The task is to find the biaxial strain in the (001) plane that brings the volume per atom of Ga6As5P (Cm) to 23.01 Å³, within 0.04 Å³. Each run is a GFN1-xTB calculation in tblite. Only the settings -2.25, -1.5, -0.75 and 0 % are open to us.

The starting point is -0.75 %. There the value is 23.53 Å³. At this point the value is too high. A known fact helps here: stretching a crystal usually gives it more volume. It points the search toward -2.25 %. The value for -2.25 % is 23.00 Å³. The result is close enough to 23.01 Å³. The search is complete after two runs. An interpolation between runs places exactly 23.01 Å³ at about -2.222 %.